Finding the pressure that gives HfSeS (P-3m1) the volume per atom we want

The question here is at which pressure the volume per atom of HfSeS (P-3m1) reaches 19.7 Å³, within 0.2 Å³. We'll answer it with PBE+D3(BJ) calculations in GPAW. The runs are limited to 0, 2, 4 and 8 GPa, with nothing in between.

First try: 4 GPa, which gives 21.0 Å³. The value so far is too high, and we know that pressure lowers the volume per atom. That points us to 8 GPa, which gives 19.8 Å³. 8 GPa works, giving 19.8 Å³. We needed two runs to get there.